# Setting the electron affinity of MgSiO3 (R-3) by means of the thickness of a film with (0001) faces

I searched for the thickness of a film with (0001) faces at which the calculated electron affinity of MgSiO3 (R-3) equals 1.126 eV within 0.010 eV. All runs used PBE+D3(BJ) in CP2K. All structures had first been relaxed using PBE. I could run the calculations only at the following settings: 4.6, 9.1, 13.7 and 18.3 Å.

At 18.3 Å, the first calculation yielded 0.825 eV. At the extreme setting used first, the result came out too low. This left settings on one side only, and the following run, at 13.7 Å, gave 0.840 eV. Since the value moved toward the target but fell short, I went further, to 9.1 Å, and obtained 0.912 eV. The last step went the right way but not far enough, so I continued to 4.6 Å, which gave 1.119 eV. The result meets the target of 1.126 eV within the tolerance, which ended the search after four runs.

The runs described above are listed below in the order in which I carried them out.

| thickness (Å) | electron affinity (eV) |
|---|---|
| 18.3 | 0.825 |
| 13.7 | 0.840 |
| 9.1 | 0.912 |
| 4.6 | 1.119 |